Finding the pressure that gives HfTiMo2 (P2/m) the wanted lattice parameter a

For HfTiMo2 (P2/m), I'm looking for the pressure that gives a lattice parameter a of 2.8505 Å ± 0.0020 Å, using PBEsol in GPAW. Calculations were possible at 0, 1.5, 3, 4.5 and 6 GPa, and at no other settings.

At 0 GPa the result is 2.8746 Å.

The value so far is too high. Since pressure usually shortens the lattice parameters, the next run goes to 1.5 GPa, which gives 2.8666 Å.

A straight line through the last two runs reaches the target at about 4.5 GPa. The nearest available setting is 4.5 GPa, which gives 2.8509 Å.

This one is inside the tolerance, and the search ends with three runs.